For MgSiO3 (C2/m), the aim was to find the thickness of a film with (001) faces at which the ionisation energy came to 6.085 eV, to within 0.003 eV. This was done by calculations with PBEsol, using VASP 6.6.1. Calculations could be performed at 5.5, 11, 16.5 and 22.1 Å, and at these settings alone.

Starting at 5.5 Å, the calculation gave 6.455 eV.

The first run used the extreme setting at one end of the available range, and its value was already too high. Only settings on one side of it could therefore bring the value down, and the next run used 16.5 Å, which gave 6.084 eV.

With this value inside the tolerance, the search was complete after two runs.